We want the pressure at which W4Si3Ge5 (Imm2) has a lattice parameter a of 4.53 Å. A deviation of up to 0.01 Å is acceptable. The calculations use PBEsol in GPAW. Runs are available only at 0, 5, 10 and 15 GPa.

The first run, at 0 GPa, gives 4.63 Å. So far the value is too high. We know that pressure usually shortens the lattice parameters. The search therefore moves to 10 GPa. The result is 4.56 Å. A linear estimate from the last two runs points to about 14.3 GPa. The closest setting we can use is 15 GPa. The result there is 4.53 Å. This meets the target within the tolerance. The search took three runs.

The table lists every run described above, in the order in which it was made.

| pressure (GPa) | a (Å) |
|---|---|
| 0 | 4.63 |
| 10 | 4.56 |
| 15 | 4.53 |